# Electron affinity as a selection criterion for films with (110) faces

This section describes a search among 10 films with (110) faces for an electron affinity of 5.18 eV, with a tolerance of 0.10 eV. Calculations are performed with r2SCAN+D3(BJ) in the unnamed code, one candidate at a time. For each candidate, the band gap obtained in earlier calculations is shown below.

| candidate | crystal structure | film | band gap (eV) |
|---|---|---|---|
| LaSO(110) | Cmce | 10.7 Å | 2.187 |
| SiO2(110) | rutile | 8.9 Å | 4.472 |
| CdF2(110) | fluorite | 9.5 Å | 3.601 |
| HfO2(110) | P2_1/c | 3.6 Å | 4.531 |
| BeSnP2(110) | I-42d | 5.7 Å | 0.351 |
| InCuSe2(110) | I-42d | 10.2 Å | 0.813 |
| ZnCN2(110) | I-42d | 9.3 Å | 3.607 |
| ZnO(110) | P4_2/mnm | 13.7 Å | 1.434 |
| MgHgTe2(110) | I-42d | 9.1 Å | 1.864 |
| GaAlP2(110) | I-42d | 5.8 Å | 0.773 |

Earlier results for films with (110) faces show that those with a larger band gap mostly have a smaller electron affinity. This is used to guide the choice of candidates.

1. As the first candidate, CdF2(110) is calculated, and its electron affinity comes out as 4.00 eV.
2. This result is below the target, so a crystal with a smaller band gap is taken next: MgHgTe2(110), whose band gap is 1.864 eV. It gives 3.75 eV.
3. The calculation of MgHgTe2(110) does not follow the rule of thumb, as the result moved away from the target. Other factors besides the band gap are thus involved, and the search continues. A smaller band gap is sought in the next candidate because the last result lies below the target. This leads to BeSnP2(110), with 0.351 eV, which gives 5.15 eV.

The search ends here, since this crystal reaches the target of 5.18 eV within the tolerance after three runs.